# A search among crystals that contain zinc for a given longitudinal speed of sound

The goal is a longitudinal speed of sound of 5.70 km/s, within 0.10 km/s. We test 10 crystals that contain zinc one by one, using PBEsol in VASP 6.6.1. We already know the mean atomic mass of all candidates. The table shows it.

\begin{tabular}{lr}
\hline
candidate & mean atomic mass (u) \\
\hline
ZrZn (CsCl type) & 78 \\
Mg2ZnCdS4 (C2/m) & 44 \\
MgZnF4 (I4\_1md) & 28 \\
MgZn2BeTe4 (P3m1) & 84 \\
ZnNi3 (Cu3Au type) & 60 \\
MgZnO2 (P4/mmm) & 30 \\
MgZn5Te6 (Pmm2) & 93 \\
ZnGeO3 (R-3c) & 37 \\
Zn4Te3S (Pmm2) & 85 \\
Mg2Zn3CdO6 (P31m) & 38 \\
\hline
\end{tabular}

This trend holds for crystals that contain zinc in earlier results: a higher mean atomic mass mostly means a lower longitudinal speed of sound. It guides the next choice. The first candidate is ZrZn. Its longitudinal speed of sound comes out at 5.04 km/s. Since this is too low, a crystal with a lower mean atomic mass is taken next: ZnNi3, with a mean atomic mass of 60 u, which gives 5.67 km/s. This crystal is the one sought, and the search stops.